Which of 12 crystals of the CsCl type has an elastic constant C12 of 141.55 GPa, within 5.00 GPa? The elastic constant C12 is calculated with SevenNet-0 in SevenNet, one candidate at a time.

The volume per atom of the candidates, taken from earlier calculations, is listed below.

```
candidate  volume per atom (Å³)
MnNi                      12.40
ThGd                      31.86
InRh                      17.04
MgAg                      18.63
AlNi                      12.02
ZnAg                      16.29
NaAg                      22.59
ScPt                      18.10
NiB                        7.91
ZrRh                      18.06
ScCd                      22.30
CaPd                      22.06
```

Earlier results for crystals of the CsCl type show that those with a larger volume per atom mostly have lower values of elastic constant C12. This guides the choice.

The first candidate is AlNi, with an elastic constant C12 of 163.00 GPa. This is above the target. A candidate with a larger volume per atom should help, and MnNi has one, at 12.40 Å³. Its result is 146.13 GPa. Being close enough to 141.55 GPa, this crystal ends the search.